### The effective hole mass of crystals that contain silicon and a search for a set value

We search 11 crystals that contain silicon for an effective hole mass of 1.605 mₑ, allowing 0.100 mₑ. One candidate at a time is calculated with PBEsol in SIESTA 5.4.2.

The band gap of every candidate is already known from earlier calculations. The table lists these values.

| candidate | band gap (eV) |
|---|---|
| Si2GeSnSe8 (P2) | 1.193 |
| ZnCu2SiSe3S (P1) | 0.985 |
| Ti3SiO8 (P2/m) | 1.442 |
| HfSiGeSnO8 (P-1) | 1.747 |
| Si4Ge5Sn (Cm) | 0.321 |
| Ga2In2SiO8 (C2/m) | 1.542 |
| Ti3SiC4 (P-43m) | 0.632 |
| Mg2SiGeO6 (Cm) | 3.124 |
| Cd2SiSnP4 (I-4) | 1.226 |
| Si3Pb2C5 (C2) | 1.620 |
| Ti2SiPb3O9 (P4/mmm) | 1.135 |

For crystals that contain silicon, earlier results link band gap and effective hole mass: where the band gap is larger, the effective hole mass is mostly larger. This trend guides the choice. For the first candidate, Ti2SiPb3O9, the result is 0.401 mₑ. Below the target: the next choice is HfSiGeSnO8, with a larger band gap of 1.747 eV, giving 1.550 mₑ. That meets the tolerance. The search ends here after two runs.